# Finding a crystal with a set band gap among crystals that contain phosphorus

This search covers 12 crystals that contain phosphorus and looks for a band gap of 1.30 eV within 0.06 eV, using LDA as implemented in GPAW 26.7.0 with local orbitals for one candidate after another. We did not relax the structures again here. They come from an earlier relaxation with PBEsol.

The table below lists the mean atomic mass of each candidate, which is already known.

| candidate | mean atomic mass (u) |
|---|---|
| CaCd2P2 (P-3m1) | 65 |
| Ga2InP3 (P3m1) | 58 |
| AlGaAsP (P3m1) | 51 |
| Al2InBP4 (Pmm2) | 38 |
| GaInP2 (Pmn2_1) | 62 |
| LiMgP (half-Heusler) | 21 |
| Al2InBSb3P (Amm2) | 72 |
| AlGa2P3 (P3m1) | 43 |
| CaBe2P2 (P-3m1) | 24 |
| Ga2SbP3 (P3m1) | 59 |
| CaMg2P2 (P-3m1) | 30 |
| Al2InBSb2P2 (Pmm2) | 61 |

To pick candidates we lean on earlier results for crystals that contain phosphorus: those with a higher mean atomic mass mostly have a smaller band gap. We begin with LiMgP and obtain 1.56 eV. To bring the value down we choose a higher mean atomic mass: CaMg2P2 has 30 u and gives 1.30 eV. That is close enough to 1.30 eV, and this crystal is the one we were after.